The question is which share of Zn replaced by Cd brings the lattice parameter a of ZnSe (P6_222) to 3.96 Å, within 0.01 Å. Calculations with r2SCAN in the unnamed code answer it. The available settings are 0, 33.3, 66.7, 83.3 and 100 %. No others can be run.

First setting: 83.3 %. Result: 4.19 Å. The value exceeds the target. One run cannot show which way to go. A second run at 66.7 % gives 4.12 Å. The linear estimate from the last two runs is about 29 %. The closest setting on offer is 33.3 %. The result is 4.06 Å. The last step helped but fell short. At 0 %, further along, the result is 3.96 Å. This is within the tolerance. The search ends.